The task is to find, among 13 crystals of space group P-3m1, a crystal with a minimum direct gap of 4.82 eV give or take 0.20 eV. We work through the candidates one by one, using r2SCAN+D3(BJ) in VASP.

The table below gives the volume per atom for each candidate, taken from earlier calculations.

| candidate | volume per atom (Å³) |
|---|---|
| HfSnSe4 | 25.733 |
| Bi4P2Se3 | 26.973 |
| HfSn3Se8 | 26.139 |
| In2Se3 | 25.880 |
| Bi4Sb2Se3 | 30.073 |
| BeSe | 18.264 |
| In2SeS | 28.014 |
| Bi4As2Se3 | 27.927 |
| Mg2Sc2Te2S3 | 25.746 |
| GaInS2 | 23.887 |
| BeS | 15.585 |
| Mg3H4O5 | 8.005 |
| TiSn3Se4S4 | 23.687 |

For crystals of space group P-3m1, earlier results point to an opposite trend: a larger volume per atom mostly means a smaller minimum direct gap. That trend guides our choice.

Starting with Bi4As2Se3, we find a minimum direct gap of 0.51 eV. We are too low, which points to a crystal with a smaller volume per atom. With 15.585 Å³, BeS fits, and it gives 5.22 eV. Joining the last two results with a straight line points to a volume per atom of about 16.633 Å³. Among the remaining crystals, BeSe is closest with 18.264 Å³. It yields 4.77 eV. This crystal matches the target of 4.82 eV, so the search ends after three runs.